We want the biaxial strain in the (110) plane that brings the volume per atom of ZrHfSi2O8 (I-4m2) to 10.80 Å³, with a tolerance of 0.02 Å³. To find it, we run calculations with PET-OMat-S in UPET 0.3.1 at several settings. Only the settings -4.5, -3, -1.5 and 0 % are open to us, so we work with these.

At 0 %, the first calculation gives 11.08 Å³. The value so far is too high. Since stretching a crystal usually gives it more volume, the next setting should be -3 %. It gives 10.80 Å³. This meets the target of 10.80 Å³ within the tolerance, which took two runs in all.